For TiTa5Ru6 (P2/m), I searched for the pressure that sets its lattice parameter c to 7.92 Å, within 0.01 Å, using r2SCAN in VASP. Only the following settings could be computed: 0, 3, 6 and 12 GPa.

I started at 0 GPa and got 7.95 Å. So far the value was too high. It is well established that pressure usually shortens the lattice parameters, so the next setting to try was 6 GPa, and it gave 7.89 Å.

By a straight line through the last two points, the target should lie around 3.0 GPa. At 3 GPa, the nearest setting, the result is 7.92 Å. This falls within the tolerance, and I stopped there.